# Band gap of AlIn3As2P2 (Pmm2) as a function of biaxial strain in the (001) plane

Which biaxial strain in the (001) plane gives AlIn3As2P2 (Pmm2) a band gap of 0.34 eV within 0.01 eV? Calculations with PBE in GPAW answer this. Calculations are available only at -3, -1.5, 0, +1.5 and +3 %.

A first calculation at −3 % returns 0.40 eV. Too high a value from the first run, made at the outermost setting, leaves one side to search. Running −1.5 % next yields 0.39 eV. The direction is right, so the search continues further, to +1.5 %, and obtains 0.34 eV. That matches the target of 0.34 eV within the tolerance, and the search stops here.